### Matching a required formation energy within crystals of space group C2/m

Which of 12 crystals of space group C2/m has a formation energy of −1.6878 eV/atom, within 0.1000 eV/atom? Formation energy is calculated for one candidate at a time with PET-MAD-S 1.6+D3(BJ) in UPET 0.3.1.

The mean nearest-neighbour distance of each candidate is known from earlier calculations:

| candidate | mean nearest-neighbour distance (Å) |
|---|---|
| Sb4Te3Se3 | 2.8769 |
| AgBiCl4 | 2.7179 |
| RbK5F6 | 2.6270 |
| Sb4Te5Se | 2.9976 |
| Sc4GaN5 | 2.1900 |
| Y6AlGaN8 | 2.3163 |
| ZrSn3Se2S6 | 2.5913 |
| Y6ScAlN8 | 2.3436 |
| TiSn2S6 | 2.4972 |
| W2TeSe3 | 2.5554 |
| Sc5In2N7 | 2.2252 |
| Ti3Br2Cl4F6 | 2.0768 |

The choice of the next candidate follows a trend seen in earlier results for crystals of space group C2/m: a larger mean nearest-neighbour distance mostly comes with a higher formation energy. The search starts with Sb4Te3Se3, which gives −0.2020 eV/atom. The value is too high. TiSn2S6, whose mean nearest-neighbour distance is smaller at 2.4972 Å, is calculated next and gives −0.9037 eV/atom. Since the value is above the target, Sc5In2N7 is chosen for its smaller mean nearest-neighbour distance (2.2252 Å). Result: −1.6493 eV/atom. This crystal is the one that was looked for.